### Finding the pressure that gives LaYCuS4 (I4mm) a target lattice parameter c

For LaYCuS4 (I4mm), I want the pressure that puts the lattice parameter c at 14.98 Å, within 0.02 Å. The runs use PBEsol in VASP. I could only run the calculations at 0, 5, 10, 15 and 20 GPa.

Starting at 0 GPa, I get 15.31 Å. The last result was too high. Since pressure usually shortens the lattice parameters, the target lies toward 5 GPa, and that run gave 15.13 Å.

The last two runs, joined by a straight line, point to about 9.2 GPa. I take 10 GPa as the nearest setting and obtain 14.99 Å. This falls within the tolerance, so I ended the search.

For reference, here are all of these runs in the order in which I carried them out.

```
pressure (GPa)  c (Å)
0               15.31
5               15.13
10              14.99
```